We search 17 crystals that contain carbon for a crystal with a mean nearest-neighbour distance of 2.0806 Å, accepting deviations up to 0.0400 Å. Each candidate is calculated separately with rev-vdW-DF2 in VASP.

The table below gives the known mean atomic mass of all candidates.

```
candidate           mean atomic mass (u)
AgC12 (P6/mmm)                     19.38
Ta3Ge2Pb3C4 (P3m1)                113.15
Sn3C2 (R3m)                        76.03
Zn3CO (R32)                        44.83
Si2Te5SeC (P3m1)                   87.24
Nb4Ge3Pb4C5 (P3m1)                 92.40
SnPbCS (P3m1)                      92.50
Si3Sn2Pb2C3 (P3m1)                 77.21
Nb2Mo2As3C (P3m1)                  76.81
Si4Ge2SnC3 (Imm2)                  41.23
TaSi4Ge2C3 (R3m)                   47.46
SiPb3C2 (P3m1)                    112.28
Pt2Si3Sn2C3 (R3m)                  74.79
AuC2N3 (Cmcm)                      43.84
Al4GeC2 (R3m)                      29.23
Zr2Si3Sn2C3 (P3m1)                 54.02
Si7SnC4 (P3m1)                     30.28
```

Among crystals that contain carbon, a higher mean atomic mass has in earlier results mostly gone together with a larger mean nearest-neighbour distance. The search uses this to decide which candidate to try.

The calculation for Nb4Ge3Pb4C5, the first candidate, yields 2.3304 Å.

The result is above the target, so we continue with Pt2Si3Sn2C3, a candidate with a lower mean atomic mass (74.79 u), and obtain 2.0511 Å.

The crystal therefore matches the target within the tolerance and is the one the search was looking for.